The question here is at which biaxial strain in the (001) plane the density of V2CuO6 (P-1) reaches 3.72 g/cm³, within 0.01 g/cm³. Calculations with HSE06 in the unnamed code are used to answer it. Calculations are available only at the following settings: -2.4, -1.6, -0.8 and 0 %.

The search opens with a run at -1.6 %, which gives 3.76 g/cm³.
The value so far is too high. Since stretching a crystal usually lowers its density, the next setting to try is -0.8 %, which gives 3.72 g/cm³.
Since this agrees with 3.72 g/cm³ within the tolerance, the search is complete after two runs.